Which of 11 crystals of space group C2/m that contain nickel has a maximum atomic spin moment of 2.683 μB, to within 0.080 μB? The maximum atomic spin moment is calculated for one candidate after another with PBE in FLEUR.

Listed here is density of states near the Fermi level for the candidates, as found in earlier calculations.

```
candidate,DOS within 0.2 eV of the Fermi level (states/eV per atom)
Ni3Pd2,1.61
Ni3Pt,1.64
FeNi6Os,1.14
Ni5Au2,1.70
CoNi3Pt2,1.28
CoNi2Ru,1.49
CoNi2Pd,1.25
CoNi2Pt,1.27
FeNi3,1.21
FeCo2Ni,1.06
NiPt,1.46
```

Guiding the choice is a rule from earlier results for crystals of space group C2/m that contain nickel: as density of states near the Fermi level rises, maximum atomic spin moment mostly falls.

For the first candidate, Ni5Au2, the maximum atomic spin moment comes out at 0.582 μB. Since the result is too low, FeNi6Os is chosen next for its lower density of states near the Fermi level of 1.14 states/eV per atom, and it gives 2.936 μB. Joining the last two results by a straight line gives a density of states near the Fermi level of about 1.20 states/eV per atom. FeNi3, with 1.21 states/eV per atom, is nearest among those left and yields 2.744 μB. Being within the tolerance, this crystal concludes the search.